Out of 12 crystals of three elements, we wanted the one whose net spin moment per atom is 0.61 μB, give or take 0.06 μB. Each candidate was calculated in turn with RPBE, using Quantum ESPRESSO. The structures were not relaxed with the same method. That step had been done with PBEsol beforehand.

From earlier calculations, the density of states near the Fermi level of each candidate is already known:

| candidate | structure | DOS within 0.2 eV of the Fermi level (states/eV per atom) |
|---|---|---|
| GaCuO2 | P3m1 | 0.40 |
| NbVC2 | P-6m2 | 0.75 |
| Co3MoGe4 | R3 | 0.81 |
| Ni2PdPt | Pmmm | 1.46 |
| Mn3MoGe4 | R3 | 0.63 |
| FeCoPt | Imm2 | 1.06 |
| Hf4CrN5 | I4/m | 0.39 |
| CoNiCu2 | P4mm | 0.69 |
| CrFeSi2 | P2_1 | 0.82 |
| MoPbS4 | Cmmm | 0.50 |
| Fe5Co4Ni | P4/mmm | 0.86 |
| NaVS2 | R-3m | 1.04 |

A helpful pattern from earlier work on crystals of three elements is that those with a higher density of states near the Fermi level mostly have a larger net spin moment per atom. We can use that to decide which candidate to try.

1. I started with GaCuO2, which gives 0.04 μB.
2. That is too low, so the next candidate should have a higher density of states near the Fermi level: Mn3MoGe4, with a density of states near the Fermi level of 0.63 states/eV per atom. It gives 0.80 μB.
3. A straight line through the last two results puts the target at a density of states near the Fermi level of about 0.57 states/eV per atom. Of the crystals left, MoPbS4 comes nearest (0.50 states/eV per atom), and it gives 0.06 μB.

So the search ends here with no hit. It is worth seeing how that conclusion is reached. The results and the guiding rule together say the wanted crystal should have a density of states near the Fermi level between 0.50 states/eV per atom and 0.63 states/eV per atom, and when I checked the candidates we had not run yet, none of them fell between those values. The closest result was Mn3MoGe4's, at 0.80 μB.